Finding the shear strain between [0001] and [11-20] that gives SiGe3 (R3m) a target minimum direct gap

The aim is to find the shear strain between [0001] and [11-20] at which SiGe3 (R3m) has a minimum direct gap of 1.29 eV (tolerance 0.01 eV). Calculations were run with B3LYP in VASP. Before these calculations, all geometries had been optimised using PBEsol. The available settings are limited to 0, +1.2, +2.4 and +3.6 %.

The search begins at 0 %, which yields 1.43 eV. The first run used a setting at one end of the available range, and its value was too high. Only settings on one side therefore remain, and the next is +1.2 %, which gives 1.39 eV. The last two runs, joined by a straight line, point to about +4.2 %. Taking the nearest available setting, +3.6 %, gives 1.29 eV. The value is accepted, being within the tolerance, and the search ends.

Each run mentioned above appears in the table that follows, listed in the order in which it was carried out.

```
strain (%)  minimum direct gap (eV)
0                              1.43
1.2                            1.39
3.6                            1.29
```